The aim is to find the share of Co replaced by Ru at which the mean nearest-neighbour distance of Co3Ni2Si10 (Immm) comes to 2.3166 Å, within 0.0030 Å. Calculations with PBE in Quantum ESPRESSO are used for this. Calculations are possible at 0, 33.3, 66.7 and 100 % and at no other settings.

The search begins at 66.7 %, with a result of 2.3520 Å. Too high. With one run only, the direction is unclear, and a second run at 100 % is made. It yields 2.3727 Å. A linear estimate through the two latest runs gives about 10 %. The run at the nearest setting, 0 %, yields 2.3147 Å. This is within the tolerance, and the search ends here.